Target: a minimum direct gap of 2.218 eV for Ba2SrTi3O9 (Amm2), within 0.008 eV. The biaxial strain in the (001) plane is varied. Runs use PBEsol in VASP 6.6.1. Runs are available only at -1.6, -0.8, 0, +0.8 and +1.6 %.

The first run is at −1.6 %. It gives 2.156 eV. The first run sat at an extreme setting and came out too low. That leaves settings on one side only. −0.8 % is next. It gives 2.202 eV.

That step was too small. The next run goes further, to +0.8 %. It gives 2.296 eV. The runs at −0.8 % and +0.8 % are on either side of the target. The next one is at 0 % and gives 2.240 eV. No setting meets the target. The target of 2.218 eV lies between the results for −0.8 % and 0 %, but neither is within the tolerance. The closest is −0.8 %, with 2.202 eV. A straight line between the two results reaches 2.218 eV at about −0.46 %.